## Search among crystals of space group Pnnm for a target volume per atom

Among 12 crystals of space group Pnnm, we looked for a volume per atom of 12.98 Å³ to within 0.60 Å³, calculating one candidate at a time with PET-MAD-S 1.6+D3(BJ) in UPET 0.3.1. The table below gives the known mean atomic mass of each candidate.

| candidate | mean atomic mass (u) |
|---|---|
| RuAs2 | 84 |
| FeS2 | 40 |
| InSe | 97 |
| FeP2 | 39 |
| RuP2 | 54 |
| OsP2 | 84 |
| InS | 73 |
| CN | 13 |
| RuSb2 | 115 |
| GaTeCl | 78 |
| MgNb2S4 | 48 |
| Bi2S3 | 103 |

The choice followed earlier results for crystals of space group Pnnm, in which a higher mean atomic mass was mostly accompanied by a larger volume per atom.

For RuP2, the first candidate, the result was 14.34 Å³.

Since the result was too high, we chose MgNb2S4, with a lower mean atomic mass (48 u). Its result was 17.79 Å³.

For MgNb2S4, the value moved away from the target, which showed that the mean atomic mass was not the only factor. We carried on with the search. Since the result was too high, we chose FeP2, with a lower mean atomic mass (39 u). Its result was 12.32 Å³.

The last two results, on a straight line, pointed to a mean atomic mass of about 40 u. Among those left, FeS2 (40 u) was nearest. Its result was 13.27 Å³.

It was within the tolerance, so this crystal was the one sought and the search stopped.